The question is which of 9 crystals that contain iodine has a maximum atomic spin moment of 2.916 μB, within 0.050 μB. I calculate the maximum atomic spin moment with PBEsol in the unnamed code, one candidate at a time. We already have the mean nearest-neighbour distance for every candidate from earlier calculations. They are:

\begin{tabular}{lr}
\hline
candidate & mean nearest-neighbour distance (Å) \\
\hline
Na3CrI6 (P-31c) & 2.8521 \\
PrBi2IO4 (P4/mmm) & 2.4437 \\
Gd2I2NCl (P-4m2) & 2.8595 \\
CaTiAsI (Pmm2) & 2.6461 \\
Cr5P4I4 (P3m1) & 2.4487 \\
VCr2As2I2 (C2/m) & 2.5459 \\
VCuI2F (P2/m) & 2.4032 \\
VNiI2F (P2/m) & 2.3375 \\
LiVI2F (P2/m) & 2.5044 \\
\hline
\end{tabular}

I let earlier results for crystals that contain iodine guide the choice. In those, the maximum atomic spin moment is mostly larger where the mean nearest-neighbour distance is larger. PrBi2IO4 goes first, at 1.795 μB. The value is too low. Next is VCr2As2I2, with a larger mean nearest-neighbour distance of 2.5459 Å, and it gives 2.925 μB. It falls within the tolerance, so this crystal is the one, found after two runs.